Search among crystals of space group P3m1 for a crystal with a set mean nearest-neighbour distance

It is to be found which of 10 crystals of space group P3m1 reaches a mean nearest-neighbour distance of 1.96 Å to within 0.03 Å. For this, PET-MAD-S 1.6 calculations in UPET 0.3.1 are run on one candidate at a time. The mean atomic mass of each candidate is already known and is listed below.

```
candidate    mean atomic mass (u)
Al3Ga2In3N8                    42
Al5GeSn2                       56
Ga2InSbN2                      67
Ga3PN2                         45
Ga5InN6                        46
ZrHfTi2W8                     153
Mg2Zn2SeS3                     44
Ta2CN                          97
Mg5Cd3S8                       45
Zn3Pb3Te5Se                   128
```

Among crystals of space group P3m1, a higher mean atomic mass has mostly been found together with a larger mean nearest-neighbour distance in earlier results. The choice of the next candidate is guided by this.

A first calculation was made for Ga2InSbN2, giving 2.12 Å.

The last result lies above the target, which points to a crystal with a lower mean atomic mass. Ga5InN6, at 46 u, produces 1.96 Å.

This crystal is therefore taken to be the one sought, and the search is concluded after two runs.